# Required biaxial strain in the (010) plane for a given density of In4AsN3 (Amm2)

I want to know at what biaxial strain in the (010) plane the density of In4AsN3 (Amm2) comes to 6.390 g/cm³, within 0.010 g/cm³, and I determine this from PET-OMAD-S calculations run in UPET 0.3.1. Runs are available only at -2, -1, 0, +1 and +2 %.

At -2 % the result is 6.678 g/cm³. The value so far is too high. Since stretching a crystal usually lowers its density, I moved to 0 %, which gave 6.532 g/cm³.

From the last two runs, a linear estimate points to about +1.9 %, so I chose +2 % as the nearest available setting. It gives 6.388 g/cm³. That is within tolerance, so I stopped there.